Among 10 crystals with the zinc-blende structure, we look for one with a band gap of 0.43 eV, to within 0.10 eV. Each candidate is calculated in turn, with G0W0@PBE in VASP 6.6.1. The geometries come from an earlier relaxation with r2SCAN. Each candidate's mean atomic mass is known in advance, and the table lists it.

| candidate | mean atomic mass (u) |
|---|---|
| MgTe | 76.0 |
| CdS | 72.2 |
| BP | 20.9 |
| HfGe | 125.6 |
| GaN | 41.9 |
| HfC | 95.3 |
| ZrC | 51.6 |
| LiF | 13.0 |
| CdSe | 95.7 |
| CuI | 95.2 |

Among crystals with the zinc-blende structure, a higher mean atomic mass mostly goes with a smaller band gap, according to earlier results. That helps us pick the next candidate. Our first calculation, for CdS, gives 1.87 eV. That is too high, so next we take a crystal with a higher mean atomic mass: CuI, whose mean atomic mass is 95.2 u. It gives 2.03 eV. For CuI, the value went the wrong way despite the rule of thumb. Clearly the mean atomic mass does not decide everything, and the search continues. Since the result is above the target, we pick HfGe, with a higher mean atomic mass of 125.6 u. Result: 0.43 eV. So this is the crystal we wanted, and the search ends here.